Search over biaxial strain in the (001) plane for a target in-plane stress of Fe2PdIr (P4/mmm)

Using PBE in VASP 6.6.1, I searched for the biaxial strain in the (001) plane at which Fe2PdIr (P4/mmm) has an in-plane stress of −2.2 GPa, within 0.4 GPa. Calculations are possible at -1.6, -0.8, +0.8 and +1.6 % only, and at no other setting.

A first calculation at +1.6 % gives 3.4 GPa.

So far the value is too high. Since more stretching needs more tensile stress, I moved to −0.8 %, which gives −2.1 GPa. That result lies close enough to the target of −2.2 GPa, and the search stops after two runs.